**Ga5In3Te3Se5 (P3m1): strain normal to the plane against biaxial strain in the (0001) plane**

Task: find the biaxial strain in the (0001) plane at which the strain normal to the plane of Ga5In3Te3Se5 (P3m1) reaches −2.169 %, within 0.200 %. Calculations with PBE+D3(BJ) in VASP. Runs are available only at -3, -1.5, +1.5 and +3 %.

Start at −3 %. Result: 1.826 %. The result is too high, and a crystal that is stretched in a plane usually gets thinner across it. That points to +1.5 %, which was run next and gives −1.190 %. From a linear fit to the last two runs, target near +3.0 %. Closest setting +3 % gives −2.222 %. That meets the tolerance. No further runs needed.

For reference, the runs in the order performed:

<table>
<tr><th>strain (%)</th><th>normal strain (%)</th></tr>
<tr><td>−3</td><td>1.826</td></tr>
<tr><td>1.5</td><td>−1.190</td></tr>
<tr><td>3</td><td>−2.222</td></tr>
</table>